For LuAlO3 (R3c), which biaxial strain in the (0001) plane brings the volume per atom to 10.11 Å³, within 0.01 Å³? We calculate it with PBEsol, using VASP. Any run has to use one of -0.8, 0, +0.8 and +1.6 %. Settings in between are not available.

Run one, at 0 %: 10.02 Å³. The current value is too low, and stretching a crystal usually gives it more volume. So the next run uses +1.6 %. The result is 10.21 Å³. Drawing a line through the last two points puts the target near +0.76 %. We take +0.8 %, the closest option, and get 10.11 Å³. The result matches 10.11 Å³ within the tolerance, which ends the search after three runs.

Laid out in one table, in the order they were done, the runs look like this:

| strain (%) | volume per atom (Å³) |
|---|---|
| 0 | 10.02 |
| 1.6 | 10.21 |
| 0.8 | 10.11 |